# Target transverse strain for NbWTe2S2 (P3m1), varying the strain along [1-100] under uniaxial stress

The question is at which strain along [1-100] under uniaxial stress the transverse strain of NbWTe2S2 (P3m1) comes to 0.12 %, within 0.01 %. It is settled by PBE+D3(BJ) calculations run in the unnamed code. The settings open to us are limited to -1, -0.5, +0.5 and +1 %.

The first run, at +1 %, gives -0.19 %. A crystal that is stretched in one direction usually shrinks across it. With the current value too low, that points to +0.5 %, which gives -0.10 %. Following a straight line through the last two runs, about -0.72 % should hit the target. At -0.5 %, the nearest setting available, the result is 0.10 %. The last change moved toward the target without reaching it, so -1 % is next and gives 0.16 %. The target of 0.12 % is bracketed by -1 % and -0.5 %, adjacent settings whose results both fall outside the tolerance. The nearer one is -0.5 % (0.10 %). By straight-line interpolation the target would be reached at about -0.67 %.